Search among 12 films that contain zinc for a surface energy of 2.1 J/m², within 0.1 J/m². Each candidate is calculated separately with SevenNet-l3i5+D3(BJ), using SevenNet 0.13.0.

For each candidate, the mean nearest-neighbour distance is already available from previous calculations:

<table>
<tr><th>candidate</th><th>crystal structure</th><th>film</th><th>mean nearest-neighbour distance (Å)</th></tr>
<tr><td>Mg4ZnO5(100)</td><td>C2/m</td><td>4.3 Å</td><td>1.8892</td></tr>
<tr><td>ZnCd3Te4(010)</td><td>Cm</td><td>6.8 Å</td><td>2.7218</td></tr>
<tr><td>MgZnF4(100)</td><td>Cmmm</td><td>13.4 Å</td><td>1.9890</td></tr>
<tr><td>Mg2ZnHgSe4(010)</td><td>Cm</td><td>10.5 Å</td><td>2.5055</td></tr>
<tr><td>ZnSiN2(11-20)</td><td>R3m</td><td>6.1 Å</td><td>1.7569</td></tr>
<tr><td>MgZnCdO3(100)</td><td>P2_1/m</td><td>16.4 Å</td><td>2.1068</td></tr>
<tr><td>MgZn2O3(010)</td><td>Imm2</td><td>14.7 Å</td><td>1.9532</td></tr>
<tr><td>Zn2SeS(010)</td><td>Pmc2_1</td><td>6.7 Å</td><td>2.3474</td></tr>
<tr><td>ZnTe(10-10)</td><td>P6_3mc</td><td>12.4 Å</td><td>2.5819</td></tr>
<tr><td>MgZnO2(11-20)</td><td>R-3m</td><td>9.1 Å</td><td>2.0497</td></tr>
<tr><td>Zn3CdO4(11-20)</td><td>P3m1</td><td>8.4 Å</td><td>1.9733</td></tr>
<tr><td>Zn4Se3S(11-20)</td><td>R3m</td><td>5.9 Å</td><td>2.3656</td></tr>
</table>

Among films that contain zinc, a larger mean nearest-neighbour distance has mostly gone with a lower surface energy in earlier results. The search uses this as a guide. ZnTe(10-10) is calculated first and gives 0.7 J/m². The value is below the target. The next candidate, MgZnCdO3(100), has a smaller mean nearest-neighbour distance of 2.1068 Å and yields 1.9 J/m². A straight line through the last two results puts the target at a mean nearest-neighbour distance of about 2.0276 Å. Of the remaining candidates, MgZnO2(11-20) comes nearest (2.0497 Å). It gives 2.1 J/m². This is the crystal that was looked for. The search took three runs.